We searched for the biaxial strain in the (0001) plane at which the volume per atom of Ge7Sn3 (R3m) equals 28.6 Å³ to within 0.1 Å³. All runs used PBE as implemented in VASP 6.6.1. No setting other than 0, +0.75, +1.5 and +2.25 % is accessible to the calculations.

The first run, at 0 %, gave 27.6 Å³. So far the result is too low. It is known that stretching a crystal usually gives it more volume. The search therefore moves to +1.5 %. There the value is 28.3 Å³.

A straight line through the last two runs reaches the target at about +2.14 %. The nearest available setting is +2.25 %, which gave 28.6 Å³. This lies within the tolerance of the target value. No further runs are needed.